The question here is which of 8 films that contain indium has an ionisation energy of 4.1 eV, within 0.1 eV. We calculate the ionisation energy one candidate at a time, with PBEsol in VASP 6.6.1.

The table below lists the band gap of each candidate, taken from earlier calculations.

| candidate | crystal structure | film | band gap (eV) |
|---|---|---|---|
| InBiS3(010) | P2_1/m | 3.9 Å | 2.1 |
| InTe(110) | C2/m | 8.3 Å | 0.4 |
| In6AsP5(010) | Cm | 6.3 Å | 0.4 |
| AlInSbAs(11-20) | R3m | 3.9 Å | 0.9 |
| GaIn2Sb3(100) | I-4m2 | 9.0 Å | 0.5 |
| InAlN2(11-20) | R3m | 6.6 Å | 1.0 |
| Sc2InN3(100) | C2/m | 9.6 Å | 0.2 |
| GaInP2(11-20) | R3m | 8.0 Å | 1.3 |

The search draws on a trend seen in earlier results for films that contain indium: a larger band gap mostly comes with a higher ionisation energy. First up is GaIn2Sb3(100). The calculation gives an ionisation energy of 4.5 eV. Above target. Going to a smaller band gap, we calculate Sc2InN3(100) (0.2 eV) and get 4.1 eV. The result lies within the tolerance, which makes this crystal the answer.